Target: a minimum direct gap of 3.355 eV, within 0.080 eV. The candidates are 13 crystals that contain indium. Their minimum direct gap is calculated one by one with r2SCAN+D3(BJ) in VASP. The crystal structures were relaxed beforehand with r2SCAN. The mean atomic mass needs no calculation here. The known values are listed below.

| candidate | structure | mean atomic mass (u) |
|---|---|---|
| AlGaIn4As6 | Cm | 83.79 |
| AlGaIn4N6 | Cm | 53.34 |
| InSiP | R3m | 57.96 |
| GaIn2SbAs2 | Imm2 | 95.16 |
| Ga2InAs2P | P3m1 | 72.51 |
| In2S3 | C2/m | 65.16 |
| In6AsP5 | C222 | 76.56 |
| In5As4P | R3m | 90.48 |
| MgZnGa2In2O8 | Pm | 41.91 |
| MgAlInO4 | Imma | 32.87 |
| InCuTe2 | I-42d | 108.39 |
| InCdS2Br | C2/m | 74.25 |
| AlGa2InSb4 | P3m1 | 96.04 |

Among crystals that contain indium, a higher mean atomic mass mostly goes with a smaller minimum direct gap. Earlier results show this. The choice of candidate follows from it.

1. The search starts with AlGaIn4N6. The result is 1.007 eV.
2. Too low. The next pick is MgAlInO4, whose mean atomic mass is lower, at 32.87 u. The result is 3.381 eV.

It matches the target of 3.355 eV. The search stops after two runs.